To find which of 9 crystals that contain cobalt reaches a mean nearest-neighbour distance of 2.4914 Å within 0.0040 Å, the candidates are calculated one after another with LAMMPS at the EAM level. Listed below is the known mean atomic mass of each candidate crystal.

| candidate | structure | mean atomic mass (u) |
|---|---|---|
| FeCoPd | P3m1 | 73.73 |
| AlCo2Cu | P-6m2 | 52.10 |
| CoNi3 | P4/mmm | 58.75 |
| Fe2CoNi2 | I4/mmm | 57.60 |
| Co3Pt | Cu3Au type | 92.97 |
| Co2Pd | C2/c | 74.76 |
| CoCuPdPt | Pmmm | 105.99 |
| FeCo2Ni3 | P4mm | 58.30 |
| Al2CoPt2 | Imm2 | 100.61 |

The choice of candidates was guided by earlier results for crystals that contain cobalt, in which a higher mean atomic mass is mostly accompanied by a larger mean nearest-neighbour distance.

Beginning with CoNi3, one obtains a mean nearest-neighbour distance of 2.4413 Å. The value lies below the target, which points to a candidate whose mean atomic mass is higher. For Co2Pd, with 74.76 u, the result is 2.5661 Å. Because the last value is too high, FeCoPd is chosen next for its lower mean atomic mass of 73.73 u, yielding 2.5479 Å. Taken together, the results obtained so far and the rule that guided the search place the desired crystal at a mean atomic mass between 58.75 u and 73.73 u, yet none of the untried candidates falls within that window. The closest value came from CoNi3, at 2.4413 Å.